Screening crystals that contain tin for a target band gap

Task: among 14 crystals that contain tin, find one with a band gap of 2.600 eV, within 0.100 eV. Method: optB88-vdW. Program: SIESTA 5.4.2. One candidate per run. The crystal structures were relaxed beforehand with r2SCAN, a different method.

The table gives the known mean atomic mass of each candidate.

```
candidate           structure  mean atomic mass (u)
Ni3Sn                   Fm-3m                  73.7
Si2GeSn3O12                P2                  37.6
HfSnO3       cubic perovskite                  69.0
Ga5GeSn2                 P3m1                  82.3
ZrSnS4                   Imma                  56.4
ZrPtSn           half-Heusler                 135.0
Si7GeSn12                  Pm                  84.7
Al5GeSn2                 P3m1                  55.6
Si2GeSnO8                  P3                  31.3
KLaSn2O6                I-42m                  51.1
Ag3Sn                   Fm-3m                 110.6
Ba3TiSn2O9              P-3m1                  56.1
SiGeSn2O8                 I-4                  38.8
Ba3HfSn2O9              P-3m1                  64.8
```

Earlier data on crystals that contain tin: mean atomic mass and band gap mostly move in opposite directions. So a higher mean atomic mass points to a smaller band gap. This guides the selection.

The search starts with ZrSnS4. Result: 0.237 eV. This is too low. The next choice is Si2GeSnO8, whose mean atomic mass is lower, at 31.3 u. It gives 3.638 eV. A straight line through the last two results puts the target at a mean atomic mass of about 39.0 u. Of the candidates left, SiGeSn2O8 comes nearest with 38.8 u, and it gives 1.569 eV. A linear estimate places the target near a mean atomic mass of 35.1 u. The next candidate is Si2GeSn3O12 (37.6 u), the closest of those remaining, with a result of 2.531 eV. This crystal is the one sought. The search ends.